Task: set the strain along [110] under uniaxial stress so that the volume per atom of ZrNbN2 (P4/mmm) is 11.162 Å³, within 0.010 Å³. Method: r2SCAN. Program: the unnamed code. Runs are possible only at -3, -2, -1 and 0 %.

Start at 0 %. The run gives 11.382 Å³.
The value so far is too high. Since stretching a crystal usually gives it more volume, the next setting is -1 %. It gives 11.308 Å³.
From the last two runs, a straight line puts the target at about -3.0 %. At -3 %, the closest setting, the run gives 11.167 Å³.
This lies within the tolerance. The search is complete after three runs.